The pressure at which Zr (P6/mmm) reaches a set density

The target is a density of 6.92 g/cm³ for Zr (P6/mmm), with a tolerance of 0.02 g/cm³. The setting varied is the pressure. Each run uses PBEsol in the unnamed plane-wave code. Calculations are available only at -2, -1, 0, 0.3, 0.7, 1.5, 3, 5, 7.5 and 10 GPa.

At −1 GPa, the first run gives 6.76 g/cm³. A result that is too low calls for a change of setting. The change is chosen because pressure raises the density. 3 GPa is taken next. It yields 7.02 g/cm³. The last two runs define a straight line. It meets the target at about 1.46 GPa. The next run is at 1.5 GPa, the nearest available setting, and gives 6.92 g/cm³. The tolerance is met. The search took three runs in total.